I sought the pressure at which the isotopically pure lattice thermal conductivity at 300 K of SiO2 (P3_221) comes to 12.3 W/(m K) with a tolerance of 0.4 W/(m K), running PBEsol calculations in the unnamed code at several settings. The available data are limited to the settings 0, 4, 8 and 12 GPa.

A first calculation at 0 GPa yields 5.1 W/(m K). I began at one end of the range of settings, and the result there was too low. All remaining candidates lie on the opposite side, so the second run uses 4 GPa. It gives 9.6 W/(m K).

A linear estimate from the last two results places the target near 6.4 GPa. I therefore ran at 8 GPa, the closest setting available, which gives 12.0 W/(m K). The search ends at 8 GPa with 12.0 W/(m K), within tolerance of the target, after three runs.

I summarise the runs of this section in the table below, keeping the order in which they were done.

| pressure (GPa) | lattice thermal conductivity at 300 K, single isotopes (W/(m K)) |
|---|---|
| 0 | 5.1 |
| 4 | 9.6 |
| 8 | 12.0 |